### Which of the crystals of four elements has the wanted maximum zone-centre phonon frequency without LO shift?

Here the question is which of 10 crystals of four elements reaches a maximum zone-centre phonon frequency without LO shift of 343.2 cm⁻¹, within 20.0 cm⁻¹. The candidates are calculated with PBE in VASP 6.6.1, one at a time. Earlier calculations already give the bulk modulus of each candidate, as listed in the table below.

| candidate | structure | bulk modulus (GPa) |
|---|---|---|
| MgZnCdO3 | Imm2 | 111 |
| CdHg3Te3S | Pmm2 | 37 |
| Sr2ZrTiO6 | Fm-3m | 161 |
| CsLiTeO4 | I-4 | 23 |
| AlGaSbAs | Cm | 54 |
| Al4GaAs4P | R3m | 69 |
| ZrHfGe2O8 | C222 | 169 |
| Sr2TiPbO6 | P4/mmm | 133 |
| CsTlIBr | P4/mmm | 11 |
| YPbPS | P4/mmm | 70 |

For crystals of four elements, a higher bulk modulus has mostly gone together with a higher maximum zone-centre phonon frequency without LO shift in earlier results. We use this to decide which candidate to try. We begin with CdHg3Te3S. Its maximum zone-centre phonon frequency without LO shift comes out as 214.1 cm⁻¹. That is too low, so the next candidate should have a higher bulk modulus: Al4GaAs4P, at 69 GPa. It gives 423.5 cm⁻¹. Joining the last two results with a straight line points to a bulk modulus near 57 GPa. The closest remaining candidate is AlGaSbAs, at 54 GPa, which yields 334.6 cm⁻¹. Since the result lies within the tolerance of the target, this is the crystal we were searching for.